Which of these 14 crystals of four elements has a mean nearest-neighbour distance of 2.17 Å, to within 0.03 Å? To find out, we calculate the mean nearest-neighbour distance for one candidate at a time, using r2SCAN in GPAW 26.7.0. The following table gives the mean atomic mass of each candidate. These values are known before the search begins.

```
candidate   structure  mean atomic mass (u)
Na2MgSiO4          Pc                    20
Ta3WSi2Ge2         Pm                   116
Zr2HfSiO8        Immm                    43
AlGaInAs3        P3m1                    73
TaNb2AsP2          Cm                    84
MgZnTeSe         Pmm2                    74
Nb2V3WC3           R3                    62
K2GaAuCl6       Fm-3m                    56
AlB2AsP2         P3m1                    31
GaInBiAs        P-4m2                   117
TiAlWC          P-6m2                    68
MgCdTeSe         Pmm2                    86
BaSrTi2O6       Fm-3m                    42
Al2InAs2N       I-4m2                    55
```

Earlier calculations on crystals of four elements show a trend that guides our choice: crystals of this kind with a higher mean atomic mass mostly have a larger mean nearest-neighbour distance.

We start with TiAlWC, whose mean nearest-neighbour distance comes out as 2.28 Å. Since the value exceeds the target, the next candidate should have a lower mean atomic mass. The calculation for K2GaAuCl6, whose mean atomic mass is 56 u, gives 2.65 Å. Here the rule of thumb fails: K2GaAuCl6 takes us away from the target. The mean atomic mass is a useful guide, but not the only thing that counts. We go on to the next step. Since the value exceeds the target, the next candidate should have a lower mean atomic mass. The calculation for Na2MgSiO4, whose mean atomic mass is 20 u, gives 1.84 Å. The last two results define a straight line, and that line meets the target at a mean atomic mass of about 35 u. Of the remaining candidates, AlB2AsP2, with 31 u, is the best match. It gives 2.07 Å. From a straight line through the two most recent results, we aim for a mean atomic mass of about 36 u. The nearest candidate left is BaSrTi2O6, at 42 u, and the calculation gives 2.15 Å. This lies close enough to 2.17 Å, so the search ends with this crystal after five runs.